Using LDA in SIESTA, we calculate the minimum direct gap of Zn5Se2S3 (R3m) at several settings of the shear strain between [11-20] and [1-100], looking for the one that gives 1.48 eV within 0.01 eV. The structures used here were relaxed beforehand with PBEsol, another method. Runs are available at 0, +1.5, +3 and +4.5 % and at no other settings.

Starting at +4.5 %, the calculation returns 1.38 eV.
The value from the first run, made at the end of the range, is too low. The remaining settings all lie on one side, so +3 % comes next. It yields 1.43 eV.
A linear estimate from the last two runs points to about +1.5 %. The nearest setting available is +1.5 %, and there the result is 1.48 eV.
That is within the tolerance, and no further runs are needed.

The table below lists every run described above, in the order in which it was made.

```json
[
  {"strain (%)": 4.5, "minimum direct gap (eV)": 1.38},
  {"strain (%)": 3, "minimum direct gap (eV)": 1.43},
  {"strain (%)": 1.5, "minimum direct gap (eV)": 1.48}
]
```